**Finding a target Fermi velocity among crystals that contain phosphorus**

I look among 9 crystals that contain phosphorus for one with a Fermi velocity of 9.95 ×10⁵ m/s, within 0.30 ×10⁵ m/s. Each candidate is calculated separately with PBEsol in Elk 10.4.9. Before these calculations, I relaxed the crystal structures with a different method, r2SCAN. I list the known mean atomic mass for each candidate here.

```
candidate     structure  mean atomic mass (u)
ZnHgP      half-Heusler                 98.98
Ga2PN             P-3m1                 46.11
BP              WC type                 20.89
AlP                R-3m                 28.98
BP            rock salt                 20.89
BP            NiAs type                 20.89
B2PN              P-3m1                 16.65
Al2PN             P-3m1                 24.74
WP              WC type                107.41
```

To pick candidates, I rely on what earlier results show for crystals that contain phosphorus: those with a higher mean atomic mass mostly have a lower Fermi velocity.

The first candidate is WP, and its Fermi velocity comes out as 6.68 ×10⁵ m/s. Since the value is too low, I move to Ga2PN, whose mean atomic mass is lower at 46.11 u. The result is 8.92 ×10⁵ m/s. A straight line through the last two results puts the target at a mean atomic mass of about 17.92 u. Of the candidates left, B2PN comes nearest (16.65 u), and it gives 9.82 ×10⁵ m/s. This is the crystal I was after, which ends the search.